## Search for a specified Young's modulus among crystals of the CsCl type

Which of 9 crystals of the CsCl type has a Young's modulus of 50.65 GPa, to within 9.00 GPa? To answer this, the Young's modulus is calculated for individual candidates in turn, using PET-OMat-S in UPET 0.3.1.

The table below lists the mean nearest-neighbour distance of each candidate, as known from earlier calculations.

| candidate | mean nearest-neighbour distance (Å) |
|---|---|
| HfRu | 2.81 |
| ZrZn | 2.89 |
| CePt | 3.09 |
| TiRu | 2.67 |
| ZrRu | 2.83 |
| ZnAg | 2.76 |
| ScRu | 2.78 |
| LiIn | 2.95 |
| AgPb | 3.17 |

The selection relies on a trend seen in earlier results for crystals of the CsCl type: those with a larger mean nearest-neighbour distance mostly have a lower Young's modulus. A first calculation, for HfRu, gives 253.18 GPa. With the result too high, a candidate with a larger mean nearest-neighbour distance is selected, namely AgPb at 3.17 Å. It yields 16.65 GPa. A straight line through the last two results puts the target at a mean nearest-neighbour distance of about 3.12 Å. Of the remaining candidates, CePt comes nearest (3.09 Å), and it gives 32.25 GPa. A linear estimate from the last two results places the target near a mean nearest-neighbour distance of 3.00 Å. The closest remaining candidate is LiIn, at 2.95 Å. Its result is 46.38 GPa. This is the crystal that was sought, and the search ends.